**Screening of crystals of space group R-3m for a target Debye temperature**

From a set of 11 crystals of space group R-3m, a crystal with a Debye temperature of 213.92 K, within 10.00 K, is to be found by successive PET-OMat-S calculations with UPET.

For every candidate, the mean atomic mass is already available and is listed below.

| candidate | mean atomic mass (u) |
|---|---|
| PtSn3Se8 | 98.6 |
| TaNiSi4 | 58.7 |
| Mn5Si2 | 47.3 |
| Sr2PdPt3 | 144.5 |
| Ag2SeS | 81.7 |
| AlCoNi2 | 50.8 |
| ErNbC2 | 71.0 |
| Zr3Ge3N8 | 43.1 |
| YHg | 144.7 |
| ZrNiSi4 | 43.7 |
| RbNbN2 | 51.6 |

For crystals of space group R-3m, it is known from earlier results that the Debye temperature is mostly lower where the mean atomic mass is higher. This relation is applied when candidates are chosen. For Zr3Ge3N8, chosen as the starting candidate, the Debye temperature is found to be 481.80 K. A higher mean atomic mass is sought next because the value is too high, and PtSn3Se8, with a mean atomic mass of 98.6 u, gives 193.39 K. As the result is too low, Ag2SeS is calculated next, its mean atomic mass of 81.7 u being lower. It yields 207.80 K. This crystal is therefore the one sought, and the search was ended after three runs.